### Which of the point defects in crystals that contain cadmium has the wanted maximum gap near the Fermi level

The target is a maximum gap near the Fermi level of 0.227 eV, with a tolerance of 0.030 eV. The candidates are 9 point defects in crystals that contain cadmium. The maximum gap near the Fermi level comes from PBEsol calculations in VASP, one crystal at a time. For each candidate, the distance to the site's neighbours is known from earlier calculations. The values follow.

| candidate | crystal structure | defect | mean distance to neighbours (Å) |
|---|---|---|---|
| CdSiAs2 | I-42d | Ag-doped, cell of 32 atoms | 2.548 |
| ZnCdTe2 | P3m1 | Al-doped, cell of 32 atoms | 2.668 |
| CdCu2SnS4 | I-42m | 25% Mg | 2.450 |
| CdSnF6 | R-3 | In-doped, cell of 32 atoms | 2.136 |
| Na2Cd3S4 | P-43m | Mg-doped, cell of 36 atoms | 2.488 |
| In2CdO4 | spinel | Sb-doped, cell of 28 atoms | 2.184 |
| CdSe | wurtzite | 5.56% Be | 2.288 |
| ZnCd4Te5 | R3m | Br-doped, cell of 30 atoms | 2.838 |
| SrCd2As2 | P-3m1 | La-doped, +1.2% biaxial strain in the (0001) plane, cell of 30 atoms | 3.097 |

Within point defects in crystals that contain cadmium, the maximum gap near the Fermi level is mostly smaller where the distance to the site's neighbours is larger. Earlier results show this trend. It guides which candidate comes next.

The search starts with Al-doped ZnCdTe2. The result is 0.777 eV.

Too high. Br-doped ZnCd4Te5 is chosen next for its larger distance to the site's neighbours of 2.838 Å. The result is 0.430 eV.

This is too high. A crystal with a larger distance to the site's neighbours is next: La-doped SrCd2As2, with 3.097 Å. It gives 0.244 eV.

The search ends with this crystal, after three runs. Its result is within the tolerance.